Using Quantum ESPRESSO with PBE, I looked for the pressure at which the volume per atom of PdO2 (rutile) came to 11.25 Å³, allowing a deviation of 0.02 Å³. The calculations could only be run at 0, 2, 4 and 8 GPa.

I started at 4 GPa, which gave 11.02 Å³. The result so far was too low, and pressure lowers the volume per atom. That pointed to 2 GPa as the next setting, which gave 11.13 Å³.

From a linear estimate based on the last two runs, the target lay at about -0.2 GPa. I used 0 GPa, the nearest setting available, and got 11.25 Å³. That matched the target of 11.25 Å³ within the tolerance, so I stopped.